# Search for the biaxial strain in the (0001) plane at which Sb2Te3 (R-3m) reaches a set density

At which biaxial strain in the (0001) plane does the density of Sb2Te3 (R-3m) come to 6.275 g/cm³, within 0.010 g/cm³? I settle this with r2SCAN+D3(BJ) calculations in VASP. The protocol allows runs at -1, 0, +1 and +2 % and at no other settings.

At 0 %, the first calculation yields 6.354 g/cm³. So far the value is too high. It is known that stretching a crystal usually lowers its density. I therefore choose +1 % as the next setting and obtain 6.301 g/cm³. The last step went the right way, but not far enough. I go on to +2 % and obtain 6.252 g/cm³. No available setting meets the tolerance. The target of 6.275 g/cm³ lies between the results for +1 % and +2 %, which are neighbouring settings, but neither result is close enough. The closer of the two is +2 %, at 6.252 g/cm³. A straight line between the two results reaches 6.275 g/cm³ at about +1.5 %.